Selecting from crystals of space group Pm by longitudinal speed of sound

Which of 10 crystals of space group Pm has a longitudinal speed of sound of 7.6 km/s, within 0.1 km/s? We answer this one candidate at a time. Each calculation uses MACE-MPA-0+D3(BJ) in MACE 0.3.16.

The table gives the mean nearest-neighbour distance for each candidate. These values come from earlier calculations.

```
candidate      mean nearest-neighbour distance (Å)
Al3SbAs2                                     2.477
Al4Ga2As3P3                                  2.380
ZrZnAl2N4                                    1.925
Ga3SbAs2                                     2.485
Al2GaBSb4                                    2.477
Na2Sb2Te3Se                                  2.993
Ba2C2S2IN2Cl                                 2.038
Mg2Zn3Cd3O8                                  2.021
In3SbAs2                                     2.677
Al2Ga5InSb2P6                                2.401
```

The choice rests on earlier results for crystals of space group Pm. There, a larger mean nearest-neighbour distance mostly comes with a lower longitudinal speed of sound. First candidate: Ga3SbAs2, with a longitudinal speed of sound of 4.3 km/s. Too low. The next candidate needs a smaller mean nearest-neighbour distance. We take Mg2Zn3Cd3O8, at 2.021 Å. The result is 5.3 km/s. The value falls short of the target. We pick a smaller mean nearest-neighbour distance. ZrZnAl2N4 has 1.925 Å and yields 7.6 km/s. This crystal fits. The search is complete after three runs.